### Finding a crystal with a target formation energy among crystals of space group Cm

The question is which of 16 crystals of space group Cm has a formation energy of -2.17 eV/atom, within 0.08 eV/atom. The formation energy was calculated for one candidate at a time, with PBEsol in Quantum ESPRESSO.

For each candidate, the volume per atom from earlier calculations is as follows.

```
candidate,volume per atom (Å³)
Hg6TeSe2S3,28.04
MgCu2SiSe3S,20.65
Cd4HgSe5,28.38
Al4GaIn2BN8,11.09
AlGaIn2Sb2As2,28.41
ScAl2InN4,12.55
GaIn4AsP4,24.71
HfIn2GeO7,13.97
MnHgTe2,31.92
CdHg3Te4,34.68
Mg6Te5Se,32.01
HfCd2SiO6,11.05
In2GeSnO7,13.72
InAlN2,12.81
Ga2SbAs2P,23.72
YAl2Ga4InN8,12.32
```

The choice of the next candidate is guided by earlier results for crystals of space group Cm, in which a larger volume per atom mostly coincided with a higher formation energy.

1. The first candidate is MgCu2SiSe3S, with a calculated formation energy of -0.57 eV/atom.
2. That is too high, so the next candidate should have a smaller volume per atom: HfCd2SiO6, at 11.05 Å³. It gave -2.18 eV/atom.

This crystal is therefore the one that was sought.